This search aimed to find the pressure that brings the band gap of MgZnSi2N4 (Pc) to 3.76 eV, within 0.03 eV. All runs used PBEsol in the unnamed code. Calculations could be set up at 0, 5, 10 and 20 GPa and at no other settings.

A first run was made at 0 GPa and gave 3.49 eV.

After the first run at the end of the range gave too low a value, the only settings left were on one side of it. We ran 5 GPa next. The result was 3.68 eV.

Still short of the target, though moving the right way. We went on to 10 GPa, which gave 3.85 eV.

Results for 5 GPa and 10 GPa, two neighbouring settings, enclosed the target of 3.76 eV. Both lay outside the tolerance, so the search stopped without a match. Of the two, 5 GPa was closer with 3.68 eV, and a linear estimate put the target at about 7.4 GPa.